Suppose we need the elastic constant C12 of NbAlRu2 (Heusler) to be 191 GPa, within 2 GPa. We find the pressure that achieves this by calculating with PBEsol in VASP at one setting after another. Runs were not possible at arbitrary settings. We could use 0, 3, 6, 9 and 12 GPa and no others.

We begin at 0 GPa and obtain 160 GPa.

With the starting setting at one extreme and its result too low, the remaining options all lay in one direction. Following that direction, 6 GPa was run next and gave 181 GPa.

A straight line through the last two runs reaches the target at about 8.9 GPa. The nearest available setting is 9 GPa, which gives 192 GPa.

At 9 GPa we get 192 GPa, close enough to 191 GPa, so the search ends after three runs.